For GaInO3 (Cm), the question is which strain along [010] under uniaxial stress gives a minimum direct gap of 1.23 eV, within 0.01 eV. Calculations with PBE, run in the unnamed plane-wave code, are used to answer it. Keep in mind that runs exist only for -3.6, -2.4, -1.2 and 0 %, so the answer must be one of these settings.

Run one is made at -2.4 %. It gives 1.28 eV. Since the result is too high and a single run gives no direction, the next calculation is at 0 %. The result is 1.20 eV. The last two results, joined by a straight line, reach the target at about -0.9 %. Taking the nearest available setting, -1.2 %, gives 1.23 eV. This meets the target within the tolerance, and the search stops after three runs.